Search among crystals that contain aluminium for a given mean nearest-neighbour distance

Which of the 12 crystals that contain aluminium has a mean nearest-neighbour distance of 1.99 Å, within 0.03 Å, is found by calculating candidates in turn with PBE in VASP.

Known in advance for every candidate: the mean atomic mass.

\begin{tabular}{lr}
\hline
candidate & mean atomic mass (u) \\
\hline
Al3Ga2Sb3As2 (Cm) & 73.6 \\
AlGa4In3Sb8 (P3m1) & 101.5 \\
AlIn2SbAs2 (I-4m2) & 88.0 \\
AlInB2P4 (R3m) & 35.9 \\
Y3AlO6 (Cm) & 39.0 \\
Al4CoNiPt2 (Pm) & 77.0 \\
Al2In2SbAs2P (Pmm2) & 73.3 \\
Al2TeO6 (Cmmm) & 30.8 \\
LaAlSe3 (R3c) & 80.6 \\
InAlN2 (P4/nmm) & 42.5 \\
AlGa3InN5 (R3m) & 42.1 \\
Al2CO (P-6m2) & 20.5 \\
\hline
\end{tabular}

Among crystals that contain aluminium, a higher mean atomic mass has mostly gone with a larger mean nearest-neighbour distance in earlier results. The search uses this as a guide. AlInB2P4 is calculated first and gives 2.13 Å. To lower the result, Al2CO is taken next, with a lower mean atomic mass of 20.5 u. It gives 2.01 Å. This is the crystal that was looked for. The search took two runs.